**Finding the biaxial strain in the plane normal to [111] at which BaTiO3 (cubic perovskite) reaches a target energy above the undeformed crystal**

At which biaxial strain in the plane normal to [111] does the energy above the undeformed crystal of BaTiO3 (cubic perovskite) reach 7 meV/atom, within 1 meV/atom? Calculations with LDA in the unnamed plane-wave code are used to find it. Calculations are limited to +0.5, +1, +1.5 and +2 %.

At +0.5 %, the result is 1 meV/atom.

The result so far is too low, and the energy rises as the crystal is deformed further. This points to +1 %. Result: 3 meV/atom.

Not yet far enough. The search continues to +1.5 %, where the result is 7 meV/atom.

That meets the target of 7 meV/atom. Search complete.

The runs are summarized below in the order in which they were performed.

| strain (%) | energy above the undeformed crystal (meV/atom) |
|---|---|
| 0.5 | 1 |
| 1 | 3 |
| 1.5 | 7 |